# Solution: a crystal among crystals that contain silicon with a set elastic constant C13

Which of 11 crystals that contain silicon has an elastic constant C13 of 89.9 GPa, within 3.0 GPa? The elastic constant C13 is calculated with PET-OMat-S in UPET 0.3.1, one candidate at a time.

For each candidate the formation energy is already known from earlier calculations:

```
candidate	structure	formation energy (eV/atom)
Si9Pb	I-4	0.1158
Si2Ge	P3m1	0.0240
Ti2NiSi6	I4/mmm	-0.3488
Si3Pb3N8	P-6	0.0941
HfSi5C6	P3m1	-0.1461
ZrCo6Si2Ge4	P-6m2	-0.4286
V2NiPtSi2	R3m	-0.3963
HfSi3C4	P3m1	-0.1104
CoNiRuSi6	P3m1	-0.3708
KNaSi7	P3m1	0.2339
Si7Ge2Sn	R3m	0.0763
```

The choice is guided by earlier results for crystals that contain silicon, in which a higher formation energy mostly comes with a lower elastic constant C13.

First, V2NiPtSi2 is calculated. The result is 110.2 GPa.

The result is above the target. We therefore turn to a crystal with a higher formation energy, namely Ti2NiSi6 (-0.3488 eV/atom), and obtain 89.6 GPa.

Since this result lies within the tolerance, this crystal is the one sought.